At which pressure does GaInSeS (P-6m2) have a volume per atom of 24.31 Å³, to within 0.20 Å³? We address this with MACE-MPA-0+D3(BJ) calculations in MACE. Runs were possible only at the settings 0, 2, 4 and 6 GPa.

At 0 GPa, the calculation yields 25.98 Å³. The value obtained so far is too high. Since pressure lowers the volume per atom, the search moves to 2 GPa. This run gives 24.42 Å³. The target is reached at 2 GPa, with 24.42 Å³. In total, two runs were made.